**SiGe7 (Pmm2): setting the in-plane stress by changing the biaxial strain in the (100) plane**

The target is an in-plane stress of 2.17 GPa for SiGe7 (Pmm2), with a tolerance of 0.40 GPa. The biaxial strain in the (100) plane is varied, and each setting is calculated with PBE in VASP. Only the values -3, -1.5, +1.5 and +3 % can be sampled in the calculations.

At +3 %, the first run gives 3.73 GPa. The value is too high at this point. We moved to -1.5 %, since more stretching needs more tensile stress. The new value is -2.26 GPa. A linear estimate from the last two runs puts the target near +1.8 %. The closest setting is +1.5 %. It gives 2.04 GPa. This meets the target of 2.17 GPa within the tolerance. The search ends.